The question is which of 12 crystals of three elements has a minimum direct gap of 1.30 eV, within 0.10 eV. I calculated the minimum direct gap with PBEsol in SIESTA, one candidate at a time.

Here is the volume per atom for each candidate, taken from earlier calculations:

```
candidate  structure  volume per atom (Å³)
BaMg2Sb2       P-3m1                31.898
Al4SbAs3       P-43m                24.670
YScO3            R3c                12.608
NaAuO2          Cmcm                14.844
YScO3           P3m1                12.126
NaBiO3           R-3                14.869
KYTe2           R-3m                34.264
NbSbS4           I-4                27.812
MgZn5Se6        P3m1                23.567
Hf3SnO8       P4/mmm                10.818
Mg2ZnO3        P-6m2                11.281
ScOF            R-3m                10.743
```

Among crystals of three elements, the earlier data show volume per atom and minimum direct gap mostly moving in opposite directions: a larger volume per atom usually means a smaller minimum direct gap. The choice of candidates follows that.

The first calculation is for NaBiO3. It gives 1.05 eV. Too low. Moving to a smaller volume per atom, the next candidate is YScO3 (R3c) (12.608 Å³), which gives 4.57 eV. A straight line through the last two results puts the target at a volume per atom of about 14.708 Å³. Of the candidates left, NaAuO2 is closest (14.844 Å³), and it gives 1.25 eV. This crystal fits 1.30 eV, which means the search is over after three runs.